## Which of the crystals that contain palladium meets the mean nearest-neighbour distance requirement

We search 14 crystals that contain palladium for a mean nearest-neighbour distance of 2.849 Å within 0.020 Å, running CHGNet 0.3.0 in the chgnet package on one candidate after another.

The following table gives the mean atomic mass of every candidate.

| candidate | structure | mean atomic mass (u) |
|---|---|---|
| AlPd | CsCl type | 66.7 |
| BaSrPdO3 | Imm2 | 63.2 |
| Ni2PdPtSi4 | Pm | 66.4 |
| LiPd | WC type | 56.7 |
| GaNiCuPd | F-43m | 74.6 |
| Ca2Pd2Ge | Fdd2 | 73.1 |
| Pd3Sn | Cu3Au type | 109.5 |
| KInPd | half-Heusler | 86.8 |
| LaPd2Si2 | I4/mmm | 81.6 |
| BaPd5 | P6/mmm | 111.6 |
| Pd2Si | P-62m | 80.3 |
| Hf2Pd | I4/mmm | 154.5 |
| In3Pd8Sn | P-6m2 | 109.5 |
| PdBi | NiAs type | 157.7 |

Within crystals that contain palladium, a higher mean atomic mass mostly means a larger mean nearest-neighbour distance, as earlier results show. This trend steers the selection.

We start with Ni2PdPtSi4, which gives 2.328 Å. To raise the value, we pick a crystal with a higher mean atomic mass, Hf2Pd at 154.5 u. It gives 2.866 Å. That result matches the target within the tolerance, and this crystal is the one the search looks for.